Which of 12 films that contain aluminium has an ionisation energy of 5.9 eV, within 0.1 eV? We calculate the ionisation energy one candidate at a time with r2SCAN in VASP.

Each candidate's mean nearest-neighbour distance, taken from earlier calculations, is listed in the table.

```
candidate           crystal structure    film  mean nearest-neighbour distance (Å)
SrAl2GaAs(11-20)                 P3m1   8.5 Å                                2.647
GaAlP2(11-20)                    P3m1   3.8 Å                                2.281
AlInAs2(11-20)                    R3m   6.3 Å                                2.486
Al2GaAsP2(010)                   Imm2   7.8 Å                                2.350
AlB3P2N2(010)                      Cm   4.6 Å                                1.652
AlGa2In2P5(11-20)                 R3m   4.0 Å                                2.345
Al2In3As3P2(11-20)                R3m   8.3 Å                                2.452
Al5GaSb6(010)                      Cm   6.6 Å                                2.666
Al2O3(100)                       C2/m  11.5 Å                                1.783
AlP(110)                  zinc blende   3.9 Å                                2.278
AlN(10-10)                   wurtzite  13.5 Å                                1.845
AlSb(110)                 zinc blende   8.8 Å                                2.659
```

Guided by earlier results, in which films that contain aluminium with a larger mean nearest-neighbour distance mostly show a lower ionisation energy, the search proceeds accordingly.

1. We start with AlInAs2(11-20), whose ionisation energy comes out as 5.4 eV.
2. Since the value lies below the target, we turn to AlP(110), whose mean nearest-neighbour distance is smaller at 2.278 Å. It gives 6.3 eV.
3. From a straight line through the last two points, the target lies at a mean nearest-neighbour distance near 2.370 Å. We calculate Al2GaAsP2(010) (2.350 Å) and obtain 5.7 eV.
4. The linear estimate is a mean nearest-neighbour distance of about 2.326 Å. AlGa2In2P5(11-20), whose mean nearest-neighbour distance is 2.345 Å, comes nearest and gives 5.9 eV.

With this result, the crystal matching 5.9 eV is found.